### Tuning the volume per atom of ZnBeS2 (P-4m2) by strain along [100] under uniaxial stress

I want to find the strain along [100] under uniaxial stress at which ZnBeS2 (P-4m2) has a volume per atom of 17.216 Å³, within 0.009 Å³. For this, I run PBE calculations in VASP. I can run the calculations only at the following settings: -0.5, 0, +0.5 and +1 %.

The first run, at 0 %, gives 17.197 Å³.

The result so far is too low. Since stretching a crystal usually gives it more volume, I move to +0.5 %, which gives 17.241 Å³. Result of the search: no setting qualifies. The target of 17.216 Å³ sits between the values from 0 % and +0.5 %, two neighbouring settings, and both miss the tolerance. The best I have is 0 %, at 17.197 Å³. A straight line through both results crosses 17.216 Å³ at about +0.22 %.